# Finding a suitable Debye temperature among crystals of space group C2

The aim is to find, among 12 crystals of space group C2, a crystal with a Debye temperature of 658.05 K, allowing 20.00 K. Calculations with MACE-MPA-0 in MACE 0.3.16 are done for one candidate after another. For each candidate, the table below lists the volume per atom obtained in earlier calculations.

```
candidate,volume per atom (Å³)
NiCu4Sn,13.332
Ta3NbGa4O16,11.020
YAlSi2O7,11.287
Ti2GeO6,18.179
HfTi5C2N2,12.076
CoNi3B2,8.774
ZrHfTi4N6,10.470
WSi3O8,17.432
Al2Cu2SeS3,19.627
Mg2Ge2As3P,24.696
Hf3Si3N8,11.803
Ti2SiGeO8,20.043
```

Within crystals of space group C2, earlier results link a larger volume per atom to a lower Debye temperature in most cases, which offers a guide for the search.

The search starts with Mg2Ge2As3P, whose Debye temperature is found to be 269.14 K. Since the value is too low, we move to a crystal with a smaller volume per atom, namely HfTi5C2N2 at 12.076 Å³. Its result is 575.17 K. Being below the target, this result leads us to ZrHfTi4N6, which has a smaller volume per atom of 10.470 Å³. The calculation returns 647.91 K. That crystal meets the target within the tolerance, so the search concludes here, having taken three runs.